So, for FeCo (CsCl type): which biaxial strain in the (001) plane brings its volume per atom to 11.013 Å³, to within 0.010 Å³? We'll work it out with PBEsol, using GPAW 26.7.0. The runs are limited to -3, -2, -1 and 0 %, with nothing in between.

Our first run is at -3 %, and it comes out at 10.872 Å³. We know that stretching a crystal usually gives it more volume. With the current value too low, the sensible next step is -2 %, and that gives 10.938 Å³. The linear estimate from the last two runs puts the target at about -0.9 %. At -1 %, the nearest option, we get 11.014 Å³. So we're within the tolerance, and that ends the search.